Goal: a linear thermal expansion coefficient at 300 K of 19.14 ×10⁻⁶/K, within 0.60 ×10⁻⁶/K. Candidates: 14 crystals that contain germanium. Method: PET-OMAD-S in UPET, one candidate per run. Earlier calculations provide the formation energy. The table shows it for each candidate.

```
candidate	formation energy (eV/atom)
SiGe2Pb (P-4m2)	0.208
SiGe2 (I4_1/amd)	0.010
ZnGeN2 (R-3m)	0.045
BaGe2 (CdI2 type)	-0.550
ZnGeP2 (I-42d)	-0.209
MoSiGe (I4mm)	-0.402
Li4Al4SiGe3 (P-43m)	-0.275
GeSnSeS (R3m)	-0.350
RuWGe2 (Heusler)	0.081
Ba3Al3Si2GeH3 (R3)	-0.500
SiGe2C (P-4m2)	0.455
Li2AuGe (F-43m)	-0.510
Mo3Ge (Pm-3n)	-0.209
Ca3Ga3GeSn2H3 (R3)	-0.446
```

Earlier results for crystals that contain germanium help here. In these, the linear thermal expansion coefficient at 300 K is mostly smaller when the formation energy is higher.

1. The calculation for RuWGe2 comes first. It gives a linear thermal expansion coefficient at 300 K of 11.57 ×10⁻⁶/K.
2. That is too low. So a crystal with a lower formation energy is next: Li4Al4SiGe3, with -0.275 eV/atom. It gives 13.42 ×10⁻⁶/K.
3. Too low. Next is Li2AuGe, whose formation energy is lower (-0.510 eV/atom). The result is 21.75 ×10⁻⁶/K.
4. A linear estimate from the last two results gives a formation energy of about -0.436 eV/atom. The closest remaining candidate is Ca3Ga3GeSn2H3 (-0.446 eV/atom). Its result is 19.23 ×10⁻⁶/K.

So this is the crystal we wanted. It meets 19.14 ×10⁻⁶/K.